**Searching crystals that contain antimony for a given band gap**

Which of 8 crystals that contain antimony has a band gap of 0.585 eV, within 0.020 eV? Candidates are calculated one by one with PBE+D3(BJ) in VASP.

Earlier calculations give the formation energy of each candidate:

```
candidate	structure	formation energy (eV/atom)
BiSbBr6	C2	-0.9034
Sc2BiSbTe2Se4	Cm	-0.9386
AlGa2B3Sb6	P3m1	0.2954
MgZnBiSbN4	I-4m2	0.2125
GaSbTe2Se	C2/m	-0.1878
Bi3SbTe6	R-3m	-0.2042
BiSbTeSeS	P2/m	-0.2629
InSb	wurtzite	-0.0302
```

For crystals that contain antimony, a higher formation energy has mostly come with a smaller band gap in earlier results, and the choice uses this.

To begin, BiSbBr6 was calculated. It gives 2.285 eV.

To bring the value down, the next candidate has a higher formation energy: InSb (-0.0302 eV/atom). It returns 0.000 eV.

Joining the last two results by a straight line points to a formation energy of roughly -0.2538 eV/atom. BiSbTeSeS lies nearest with -0.2629 eV/atom and yields 0.593 eV.

The search ends here, after three runs. This crystal is the one sought.